## Finding the pressure that gives Al4Sb2AsP (Pmm2) the wanted density

Here's the question: at which pressure does the density of Al4Sb2AsP (Pmm2) reach 4.139 g/cm³, to within 0.020 g/cm³? We answer it with PBEsol calculations in VASP 6.6.1. Here the choice is fixed in advance: a run is possible at 0, 2, 4 and 8 GPa and at no other setting.

At 0 GPa, the first calculation comes out at 3.757 g/cm³. With the value too low, and given that pressure raises the density, the next setting to try is 4 GPa. It gives 3.970 g/cm³. A linear estimate from the last two runs points to about 7.2 GPa. Taking the nearest available setting, 8 GPa, we get 4.153 g/cm³. That is within the tolerance, so we stop.